Goal: among 13 films that contain gallium, find one whose band gap is 1.6 eV within 0.1 eV. Calculations use PBE in GPAW, one crystal at a time.

Here is the mean nearest-neighbour distance of each candidate, taken from earlier calculations.

| candidate | crystal structure | film | mean nearest-neighbour distance (Å) |
|---|---|---|---|
| AlGa5As6(010) | Cm | 18.3 Å | 2.4832 |
| LuGa3(111) | Cu3Au type | 7.3 Å | 2.8982 |
| LiGaS2(11-20) | R3m | 5.4 Å | 2.3090 |
| GaAlP2(11-20) | P3m1 | 5.8 Å | 2.3560 |
| Ga2InAs3(11-20) | P3m1 | 4.2 Å | 2.4769 |
| Na2LiGaAs2(110) | Cmce | 9.2 Å | 2.6658 |
| GaCuSe2(110) | I-42d | 10.0 Å | 2.4050 |
| NbGa3(100) | I4/mmm | 7.7 Å | 2.6934 |
| Ga3As2P(11-20) | P3m1 | 7.9 Å | 2.4282 |
| AlGa2As3(100) | Imm2 | 10.2 Å | 2.4746 |
| CsRbGa2S4(100) | C2 | 10.6 Å | 2.5759 |
| Ti3Al2Ga(001) | – | 14 Å, Al at the surface | 2.7828 |
| Ga2BAs3(11-20) | P3m1 | 3.9 Å | 2.2198 |

Earlier results for films that contain gallium show that a larger mean nearest-neighbour distance mostly goes with a smaller band gap. This guides the choice.

We start with LiGaS2(11-20), which gives 2.3 eV. The value is above the target. We move to a larger mean nearest-neighbour distance and try Ga2InAs3(11-20) (2.4769 Å), which gives 1.5 eV. This is the crystal we wanted. We stop here.